## Density of HfCoW (Fmmm) as a function of biaxial strain in the (100) plane

The aim is to set the biaxial strain in the (100) plane so that HfCoW (Fmmm) reaches a density of 14.775 g/cm³, to within 0.020 g/cm³. Calculations with CHGNet 0.3.0 in the chgnet package are used for this. Only a fixed set of settings is allowed: -1.5, -0.75, 0, +0.75 and +1.5 %.

Run one, at 0 %, returns 14.911 g/cm³. So far the value is too high. Since stretching a crystal usually lowers its density, the search moves to +1.5 %. The result is 14.777 g/cm³. That is close enough to 14.775 g/cm³. The search stops after two runs.